# Picking one of the crystals that contain vanadium by its Debye temperature

We search 11 crystals that contain vanadium for a Debye temperature of 434.3 K, allowing a deviation of 10.0 K. The calculations, one candidate at a time, use PET-OMat-S in UPET.

From earlier calculations we know the mean nearest-neighbour distance of each candidate, and these values are collected in the table that follows.

```
candidate,structure,mean nearest-neighbour distance (Å)
V2GePb,Pmmm,2.71
V2MoSnO8,Immm,1.97
NbVO4,I4_1md,1.99
TiVO4,Pc,1.90
VRh3,Cu3Au type,2.69
NbVP2,Imm2,2.45
V2ReW,Heusler,2.65
VCr2WN2,P4mm,2.02
VMo7C4,P3m1,2.09
TaVN,P3m1,2.07
V2FeRu,P4/mmm,2.53
```

Since earlier results for crystals that contain vanadium show that those with a larger mean nearest-neighbour distance mostly have a lower Debye temperature, we let the mean nearest-neighbour distance guide our choice.

The first candidate is TiVO4, and the calculation gives 721.5 K. The result lies above the target. Following the rule of thumb, we pick a crystal whose mean nearest-neighbour distance is larger, namely V2ReW (2.65 Å), and obtain 370.7 K. A straight line through the last two results puts the target at a mean nearest-neighbour distance of about 2.51 Å. Nearest remaining: V2FeRu (2.53 Å), which gives 437.4 K. This matches the target of 434.3 K, so the search stops after three runs.